**Selection from crystals that contain yttrium by formation energy**

Target: a formation energy of -1.21 eV/atom within 0.07 eV/atom, among 10 crystals that contain yttrium. Each candidate was calculated individually with PBEsol using Quantum ESPRESSO. Earlier calculations give the following values of the volume per atom for the candidates.

| candidate | volume per atom (Å³) |
|---|---|
| YTaGe2O8 (I-4m2) | 11.79 |
| YTi3N (Pm-3m) | 15.63 |
| Y3TaO7 (Cmcm) | 12.96 |
| Y2PBrCl2 (Pmmm) | 26.88 |
| YRu3Si2 (P6/mmm) | 15.70 |
| YCdAu2 (Heusler) | 20.06 |
| YGa (Cmcm) | 23.07 |
| YSc3InN5 (Imm2) | 12.09 |
| YSc2N3 (C2/c) | 12.23 |
| Y2ScGaN4 (P-42m) | 15.16 |

Among crystals that contain yttrium, a larger volume per atom has mostly gone with a higher formation energy in earlier results, and the selection was made accordingly. The search starts with YGa, which gives -0.70 eV/atom. Since the value exceeds the target, YCdAu2 was taken next because of its smaller volume per atom of 20.06 Å³. The result is -0.68 eV/atom. Contrary to the expected trend, the result for YCdAu2 is further from the target. The volume per atom is therefore not all that counts. Further candidates were calculated. Since the value exceeds the target, YRu3Si2 was taken next because of its smaller volume per atom of 15.70 Å³. The result is -0.67 eV/atom. YRu3Si2 moved the result away from the target. The volume per atom thus does not fully govern the outcome, and the search was continued. To lower the result, a candidate with a smaller volume per atom was selected: YSc2N3, with 12.23 Å³. It gives -1.97 eV/atom. Connecting the last two results by a straight line gives a volume per atom of about 14.26 Å³ for the target. The next candidate, Y2ScGaN4 (15.16 Å³), gives -1.25 eV/atom. The result matches the target of -1.21 eV/atom within the tolerance, so this is the crystal sought.